# The strain along [0001] under uniaxial stress that gives Al4C3 (R-3m) a chosen mean nearest-neighbour distance

At which strain along [0001] under uniaxial stress does the mean nearest-neighbour distance of Al4C3 (R-3m) reach 1.986 Å? A deviation of 0.001 Å is allowed. The runs use PBEsol in Quantum ESPRESSO 7.5. The settings at which a calculation may be performed are restricted to 0, +1, +2 and +3 %.

The first run is at 0 %. It gives 1.965 Å. So far the result was too low. It is known that stretching a crystal usually moves its atoms apart. That pointed to +1 % as the next setting. The run gave 1.973 Å. A linear estimate from the last two runs points to about +2.6 %. The run at +3 % is the nearest possible. Its value is 1.986 Å. The target is 1.986 Å, and this is within the tolerance. We stop here.